## Finding the pressure that gives TiTaCN (R3m) the wanted volume per atom

At what pressure does the volume per atom of TiTaCN (R3m) come to 9.99 Å³, within 0.01 Å³? This is settled by calculations with VASP 6.6.1 using LDA. It should be kept in mind that the available settings are limited to 0, 2, 4 and 6 GPa.

Starting at 0 GPa, one obtains 10.05 Å³. The result so far was too high, and since pressure lowers the volume per atom, the next run used 2 GPa, which gave 9.99 Å³. As this result falls within the tolerance around the target of 9.99 Å³, the search stopped at this point.